A screen of single layers for a chosen ionisation energy

Among 8 single layers, the workflow searches for one with an ionisation energy of 5.54 eV within 0.03 eV. The ionisation energy is obtained from PBE+D3(BJ) calculations in VASP, one candidate at a time. Before these calculations, the structures had been relaxed with a different method, PBE.

Previous calculations have determined the band gap of each candidate. These values are collected in the table below.

```
candidate     band gap (eV)
Bi2Se2O                 1.0
Si3AsP2                 1.7
Bi2Te2O                 0.5
InAgI2                  2.1
SiP                     1.9
Al2SeS                  2.0
Bi2S2O                  1.0
Ga2In2Te2SeS            1.2
```

Among single layers, a larger band gap has mostly gone with a higher ionisation energy in earlier results. This trend guides the choice of candidates. For the first candidate, SiP, the calculation gives 5.83 eV. Because the value is too high, the search turns to Ga2In2Te2SeS, which has a smaller band gap (1.2 eV). The calculation gives 5.54 eV. This crystal is the one that was looked for, so the search ends here.